Finding the strain along [100] under uniaxial stress that gives W3Mo (P2/m) its wanted volume per atom

The task: find the strain along [100] under uniaxial stress that gives W3Mo (P2/m) a volume per atom of 16.168 Å³, within 0.005 Å³. We use SevenNet-l3i5 in SevenNet 0.13.0. Only the settings -1.5, -0.75, 0, +0.75 and +1.5 % are available for a run, and the search stays within them.

We start at 0 % and obtain 16.139 Å³. At this point the value is too low. The next run uses +0.75 %, because stretching a crystal usually gives it more volume, and it gives 16.167 Å³. This lies within the tolerance, so the search stops after two runs.